Among 14 crystals that contain zinc, which one reaches a formation energy of -0.886 eV/atom within 0.070 eV/atom? PBEsol calculations in Quantum ESPRESSO 7.5 test one candidate at a time. The following table lists the mean nearest-neighbour distance for every candidate, taken from earlier calculations.

| candidate | structure | mean nearest-neighbour distance (Å) |
|---|---|---|
| MgZn2CdSe4 | Pm | 2.478 |
| ZnPt | P2_13 | 2.545 |
| Mg2Zn3TeS4 | R3m | 2.383 |
| ZnCd5Te6 | P31m | 2.738 |
| ZnGa4CdO8 | F-43m | 2.003 |
| Mg2ZnCdSe4 | Pm | 2.512 |
| Zn2Be3CdTe3Se3 | P31m | 2.347 |
| Li7Zn | P-6m2 | 2.850 |
| Zn3Al2Ge3N8 | Cmm2 | 1.857 |
| Zn2CdAg | Heusler | 2.751 |
| ZnCdTe2 | P4/mmm | 2.924 |
| Zn4CdSe5 | I-4m2 | 2.461 |
| ZnBe2F6 | C222 | 1.589 |
| ZnGeN2 | P2_1/c | 1.890 |

Among crystals that contain zinc, a larger mean nearest-neighbour distance has mostly gone with a higher formation energy in earlier results, and the search uses this as a guide. First comes ZnBe2F6. Its formation energy is -2.889 eV/atom. To raise the result, a crystal with a larger mean nearest-neighbour distance is taken: ZnPt (2.545 Å). Its result is -0.443 eV/atom. A straight line through the two latest results gives about 2.372 Å for the mean nearest-neighbour distance. The nearest candidate left, Mg2Zn3TeS4 at 2.383 Å, gives -0.864 eV/atom. Its result meets the target of -0.886 eV/atom within the tolerance, and the search among the crystals ends.